### Cohesive energy across crystals of three elements: finding a suitable candidate

The task is to find which of 10 crystals of three elements has a cohesive energy of 3.691 eV/atom, within 0.100 eV/atom. The cohesive energy is computed with PBEsol in VASP 6.6.1, one candidate at a time. Keep in mind that the geometries come from an earlier relaxation with r2SCAN+D3(BJ).

The table below gives the known mean atomic mass of each candidate.

| candidate | mean atomic mass (u) |
|---|---|
| BiTeI (P3m1) | 154.49 |
| CSO (R3m) | 20.02 |
| SbTeI (P3m1) | 125.42 |
| AsTeI (P3m1) | 109.81 |
| SeCO (R3m) | 35.66 |
| SnSeS (P2/m) | 76.58 |
| TeCO (R3m) | 51.87 |
| PTeI (P3m1) | 95.16 |
| SiTeS (Ima2) | 62.58 |
| Si2TeS3 (Cm) | 46.66 |

Among crystals of three elements, a higher mean atomic mass has mostly gone with a lower cohesive energy in earlier results, and this guides which candidate to try next. The first candidate is Si2TeS3, and its cohesive energy comes out at 4.274 eV/atom. Too high. We move to a crystal with a higher mean atomic mass, namely SnSeS (76.58 u), which gives 3.694 eV/atom. That meets the requirement, and this crystal is the one the search was after. The search took two runs.